Tuning the band gap of BiFeO3 (R3c) through the biaxial strain in the (0001) plane

The question here is which biaxial strain in the (0001) plane brings the band gap of BiFeO3 (R3c) to 0.60 eV within 0.01 eV. It is answered with LDA+U calculations in GPAW. Before these calculations, the structures were relaxed with a different method, PBEsol. The choice is limited to 0, +0.5, +1 and +1.5 %, because runs were possible only at these settings.

The search begins at +1 %, and the result there is 0.68 eV. This lies above the target. To find out which way to go, a second run is made at +1.5 %, and it gives 0.72 eV. The last two runs give a linear estimate of about 0.00 %. The nearest setting to this is 0 %, where the result is 0.60 eV. With 0.60 eV at 0 %, the target is met after three runs.